### Selecting from films that contain phosphorus by ionisation energy

The task is to find, among 13 films that contain phosphorus, one whose ionisation energy is 5.50 eV to within 0.03 eV. Each candidate is calculated in turn with MS2 in GPAW. Before these calculations, the structures had been relaxed with PBE, which is not the method used for the values here.

From earlier calculations we already know the band gap of every candidate. These values are collected in the following table.

| candidate | crystal structure | film | band gap (eV) |
|---|---|---|---|
| Al2GaP3(11-20) | P3m1 | 3.9 Å | 2.52 |
| Al2AsP(11-20) | R3m | 17.9 Å | 1.34 |
| AlGa2P3(010) | Imm2 | 5.8 Å | 0.61 |
| AlB2P3(11-20) | P3m1 | 8.5 Å | 0.80 |
| AlGaInP3(010) | Cm | 6.0 Å | 0.85 |
| Ga2SbP(110) | Pmn2_1 | 10.7 Å | 1.08 |
| Ga3SbAsP(11-20) | P3m1 | 6.2 Å | 0.44 |
| AlGaPN(11-20) | R3m | 7.1 Å | 1.27 |
| Al4GaAs2P3(100) | Imm2 | 7.9 Å | 1.65 |
| Na3PSe4(100) | P-42_1c | 11.1 Å | 2.02 |
| Ga4As3P(010) | Cm | 4.0 Å | 1.86 |
| AlGa3As2P2(010) | Cm | 6.0 Å | 0.58 |
| Al2GaAs2P(010) | Cm | 10.0 Å | 1.16 |

The search is guided by a trend seen in earlier results for films that contain phosphorus, where a larger band gap mostly goes with a higher ionisation energy. We begin with Al4GaAs2P3(100), which gives 5.82 eV. The result is above the target, so the next candidate should have a smaller band gap. We take AlGaInP3(010), whose band gap is 0.85 eV, and get 5.69 eV. Too high. We therefore choose Ga3SbAsP(11-20), with a smaller band gap of 0.44 eV, and obtain 5.19 eV. Drawing a straight line through the two latest results, we expect the target at a band gap of about 0.69 eV. We take AlGa2P3(010), at 0.61 eV, and obtain 5.77 eV. Fitting a straight line through the last two points, we aim for a band gap of about 0.53 eV. That leads us to AlGa3As2P2(010) (0.58 eV), which gives 5.50 eV. This result agrees with 5.50 eV within the tolerance, and the search ends with this crystal after five runs.